We want to find the pressure at which BeSe (zinc blende) attains a phonon-limited hole mobility at 300 K of 379 cm²/(V s), to within 20 cm²/(V s). This is done with a series of calculations using PBEsol in Quantum ESPRESSO 7.5. For the mobility, the bands were fitted to HSE06 in VASP, and the electron–phonon couplings come from a GGA in Quantum ESPRESSO. In answering it, we can draw only on calculations at 0, 5, 10 and 20 GPa, the settings at which runs are possible.

Starting at 0 GPa, we obtain 274 cm²/(V s).

An extreme setting was used for the first run, and the value it produced is too low. This leaves settings on one side only, and the natural next step is 10 GPa. That run gives 493 cm²/(V s).

The linear estimate based on the two most recent runs is about 4.8 GPa. Since 5 GPa is the nearest setting available, we calculate there and find 389 cm²/(V s).

This lies within the tolerance of the target, so the search ends here.